Screening crystals that contain aluminium for a target Debye temperature

Which of 11 crystals that contain aluminium has a Debye temperature of 776.34 K, within 20.00 K? Calculations with PBEsol in VASP 6.6.1 are run for one candidate at a time. Earlier calculations give the mean nearest-neighbour distance of each candidate. The values are listed below.

| candidate | mean nearest-neighbour distance (Å) |
|---|---|
| Al5SbAs2P2 (Imm2) | 2.4460 |
| AlInSe2 (C2/c) | 2.5890 |
| Zr3Al (Cu3Au type) | 3.0617 |
| Al3PN2 (I-4m2) | 2.0004 |
| ScAlO3 (R-3) | 1.9568 |
| AlB5N6 (P31m) | 1.5883 |
| Al3GaInSb5 (R3m) | 2.6759 |
| Al2CuAg (R3m) | 2.6212 |
| Al2SbAs (C222) | 2.5202 |
| Al4AsPN2 (P-42m) | 2.0704 |
| Al2Cd (Immm) | 2.8801 |

Among crystals that contain aluminium, a larger mean nearest-neighbour distance mostly goes with a smaller value of the Debye temperature, according to earlier results. The search uses this relation.

First, Al3GaInSb5 is examined. Its Debye temperature is 253.40 K. The value falls short of the target, so the search moves to a smaller mean nearest-neighbour distance. The next candidate, Al4AsPN2, has 2.0704 Å. It yields 509.74 K. Too low a value calls for a smaller mean nearest-neighbour distance. The candidate ScAlO3, with 1.9568 Å, is calculated next and gives 771.42 K. This crystal meets the target of 776.34 K within the tolerance. Three runs were needed in total.